The search covers 10 crystals that contain niobium. Its aim is a formation energy of -1.83 eV/atom, within 0.05 eV/atom. Each step is one calculation with PBE+D3(BJ) in the unnamed plane-wave code.

For each candidate, the mean atomic mass is known in advance:

| candidate | structure | mean atomic mass (u) |
|---|---|---|
| TiNbSnSe6 | Cm | 81.5 |
| NbTe2 | C2/m | 116.0 |
| Nb2W3Se5S5 | Cm | 86.2 |
| Ba2ScNbO6 | Fm-3m | 50.9 |
| NbWMo2S8 | Pm | 60.4 |
| NbPt3Se7S | Pm | 105.3 |
| NbFeSe4 | Cm | 77.4 |
| YNbSe4 | P-6m2 | 82.9 |
| TaNbW2Se4S4 | P-6m2 | 90.5 |
| NbSeS | P3m1 | 68.0 |

Among crystals that contain niobium, a higher mean atomic mass mostly goes with a higher formation energy. This rule comes from earlier results. It is used to pick the next candidate.

Candidate one is NbFeSe4. The calculated value is -0.57 eV/atom. This is above the target. The next candidate should have a lower mean atomic mass. The choice is Ba2ScNbO6 (50.9 u), which gives -3.21 eV/atom. The linear estimate from the last two results is a mean atomic mass of roughly 64.8 u. NbSeS, with 68.0 u, is the closest of those left, and its result is -1.01 eV/atom. The last two results, joined by a straight line, suggest a mean atomic mass of about 61.6 u. Among those left, NbWMo2S8 (60.4 u) is closest, and it gives -1.04 eV/atom. The search ends without a match. The results so far and the rule that guided the search place the wanted mean atomic mass between 50.9 u and 60.4 u. No untried candidate has a mean atomic mass in that range. The closest result was that of NbWMo2S8, at -1.04 eV/atom.